For CuO (P4_2/mmc), the pressure is varied until the density comes to 6.03 g/cm³ within 0.02 g/cm³. Method: CHGNet 0.3.0, program: the chgnet package. Only the settings 0, 2, 4, 6 and 8 GPa are available for calculation.

Run 1, at 0 GPa: 5.94 g/cm³. Result so far: too low. It is known that pressure raises the density. Accordingly, 4 GPa was run next and gave 6.13 g/cm³. By a straight line through the two latest results, the target lies at about 1.9 GPa. The run at 2 GPa, nearest to it, gives 6.04 g/cm³. The result lies within the tolerance of the target, so the search was ended after three runs.

All runs described above are listed below in the order in which they were carried out.

| pressure (GPa) | density (g/cm³) |
|---|---|
| 0 | 5.94 |
| 4 | 6.13 |
| 2 | 6.04 |